This search covers 11 crystals of space group I4/mmm. The goal is an elastic constant C33 of 280.16 GPa, within 20.00 GPa. Candidates are calculated one at a time with PBEsol in VASP. The table below lists the volume per atom of each candidate from earlier calculations.

```json
[
  {"candidate": "Zr2TiN3", "volume per atom (Å³)": 11.1},
  {"candidate": "AlAu2", "volume per atom (Å³)": 16.1},
  {"candidate": "Hf3C2N", "volume per atom (Å³)": 11.9},
  {"candidate": "ZrTi2N3", "volume per atom (Å³)": 10.3},
  {"candidate": "Nb3CN2", "volume per atom (Å³)": 10.7},
  {"candidate": "InNi3", "volume per atom (Å³)": 12.5},
  {"candidate": "YNi2P2", "volume per atom (Å³)": 13.6},
  {"candidate": "LaNi2Si2", "volume per atom (Å³)": 15.9},
  {"candidate": "Al2Ru", "volume per atom (Å³)": 13.7},
  {"candidate": "Ti2Cd", "volume per atom (Å³)": 17.6},
  {"candidate": "Zr2VN3", "volume per atom (Å³)": 11.0}
]
```

We know something about crystals of space group I4/mmm from earlier results. When their volume per atom rises, their elastic constant C33 mostly falls. So a candidate with a larger volume per atom likely has a lower elastic constant C33. The first candidate is Ti2Cd. Its elastic constant C33 comes out as 144.12 GPa. The last result is too low. We therefore try LaNi2Si2, whose volume per atom of 15.9 Å³ is smaller. This gives 183.90 GPa. Draw a straight line through the last two points. It meets the target at a volume per atom of about 11.8 Å³. We take Hf3C2N, with 11.9 Å³, which gives 591.71 GPa. We are above the target. Next is Al2Ru, with a larger volume per atom of 13.7 Å³. Its result is 287.94 GPa. This crystal meets the tolerance. The search ends after four runs.